The task is to find, among 9 films that contain carbon, one whose ionisation energy is 6.15 eV to within 0.10 eV. Each candidate is calculated in turn with PBEsol in VASP 6.6.1.

Before the search, we gather the mean nearest-neighbour distance of each candidate from earlier calculations into a table.

```
candidate,crystal structure,film,mean nearest-neighbour distance (Å)
HfC(10-10),P6_3mc,9.8 Å,2.13
Si2CSO(010),Cc,6.2 Å,1.78
CO2(001),P4_12_12,7.0 Å,1.32
CdSiTeC(11-20),R3m,3.9 Å,2.04
Na2PdC2(11-20),P-3m1,6.7 Å,1.90
SiC2(11-20),P-3m1,4.4 Å,1.57
B2CS(11-20),R3m,8.7 Å,1.64
KSeCN(010),Pbcm,13.4 Å,1.76
RbC2N3(010),Pbcm,9.8 Å,1.49
```

For films that contain carbon, earlier results suggest that the ionisation energy tends to be lower when the mean nearest-neighbour distance is larger. We let this guide the search.

For the first candidate, Na2PdC2(11-20), we obtain an ionisation energy of 3.97 eV. The result is below the target. The next candidate should have a smaller mean nearest-neighbour distance, so we take SiC2(11-20) (1.57 Å) and obtain 4.79 eV. Too low. We therefore choose CO2(001), whose mean nearest-neighbour distance is smaller (1.32 Å), and find 9.12 eV. Drawing a straight line through the last two points, we expect the target near a mean nearest-neighbour distance of 1.49 Å. The closest remaining candidate is RbC2N3(010), at 1.49 Å, which yields 6.20 eV. This crystal meets the requirement, and we stop here after four runs.